Which of 11 films with (110) faces has a surface energy of 0.8 J/m², within 0.1 J/m²? We answer this by calculating the surface energy of one candidate after another with PET-OMat-S in UPET 0.3.1.

The mean nearest-neighbour distance of each candidate is known from earlier calculations and is listed below.

```
candidate	crystal structure	film	mean nearest-neighbour distance (Å)
NiPtSi(110)	half-Heusler	3.9 Å	2.3647
TaC(110)	zinc blende	10.2 Å	2.0511
TiPdSi(110)	half-Heusler	6.2 Å	2.4774
MgFeCuMo(110)	P4mm	5.6 Å	2.5551
MnFe3(110)	P4/mmm	7.8 Å	2.4258
MnFe2Ni(110)	Pmmm	4.1 Å	2.4077
Al3NiAg2(110)	P4/mmm	4.2 Å	2.6069
Ca(110)	fcc	7.8 Å	3.8096
YSc4N5(110)	C2/m	9.1 Å	2.1024
MnGaCo2(110)	Heusler	6.0 Å	2.4329
InSe(110)	rock salt	8.4 Å	2.8435
```

The choice of candidates follows a trend from earlier results for films with (110) faces: a larger mean nearest-neighbour distance mostly comes with a lower surface energy.

As the first candidate, MgFeCuMo(110) has a surface energy of 1.6 J/m².

To lower the result, we select InSe(110), with a larger mean nearest-neighbour distance of 2.8435 Å. Its value is 0.2 J/m².

A straight line through the last two results puts the target at a mean nearest-neighbour distance of about 2.7199 Å. Of the remaining candidates, Al3NiAg2(110) comes nearest (2.6069 Å), and it gives 1.0 J/m².

The search ended without a match. The results so far and the rule that guided the search place the wanted crystal at a mean nearest-neighbour distance between 2.6069 Å and 2.8435 Å, but none of the untried candidates falls in that range. The closest value came from Al3NiAg2(110), at 1.0 J/m².